Which of 10 crystals of three elements has an effective electron mass of 0.44 mₑ, within 0.02 mₑ? The effective electron mass is calculated for one candidate at a time, with revPBE+D3(BJ) in GPAW.

For each candidate, the minimum direct gap is already known from earlier calculations. The values are:

| candidate | minimum direct gap (eV) |
|---|---|
| KLuS2 (R-3m) | 3.15 |
| In2SeS (P-6m2) | 0.52 |
| Al2GaSb3 (P3m1) | 0.74 |
| Al4SeS3 (P3m1) | 2.35 |
| Al2GaAs3 (P3m1) | 1.33 |
| CsLuS2 (R-3m) | 2.83 |
| Cs2ClF (R-3m) | 5.23 |
| Zn4SeS3 (P-43m) | 2.04 |
| Al4Se3S (P3m1) | 2.29 |
| RbLuS2 (R-3m) | 3.12 |

Among crystals of three elements, a larger minimum direct gap mostly goes with a larger effective electron mass. This is known from earlier results. The search uses it to pick candidates.

Candidate 1 is KLuS2. The calculated effective electron mass is 0.51 mₑ.

The result is above the target. RbLuS2 has a smaller minimum direct gap (3.12 eV) and is tried next. It gives 0.50 mₑ.

The value is too high, so the search moves to a smaller minimum direct gap. CsLuS2 has 2.83 eV, and its result is 0.44 mₑ.

This is the crystal the search was for. The search ends.